Calculations with PBEsol in VASP are used to find the biaxial strain in the (001) plane at which Ba2YInSe5 (Cmc2_1) attains a strain normal to the plane of -0.5 %, to within 0.1 %. Runs can be carried out at -1, -0.5, +0.5 and +1 %, and at no other setting.

The first run, at -0.5 %, gives 0.5 %. The value obtained so far is too high. Since a crystal that is stretched in a plane usually gets thinner across it, the next run uses +0.5 %, which gives -0.5 %. This satisfies the tolerance, which concludes the search.